Si3N4 (P31c): adjusting biaxial strain in the (10-10) plane to reach a chosen minimum direct gap

Using PBE in GPAW, we look for the biaxial strain in the (10-10) plane at which the minimum direct gap of Si3N4 (P31c) comes to 4.437 eV, with a tolerance of 0.010 eV. Our runs are limited to the settings -2.4, -1.6, -0.8 and 0 %.

At 0 %, our first run yields 4.720 eV. I start at one end of the range, and the result is too high. This leaves settings on one side only. With −1.6 %, the value becomes 4.543 eV. A linear estimate from the last two points puts the target at about −2.56 %. The closest setting available is −2.4 %, and it yields 4.435 eV. This meets the target of 4.437 eV within the tolerance, and the search finishes after three runs.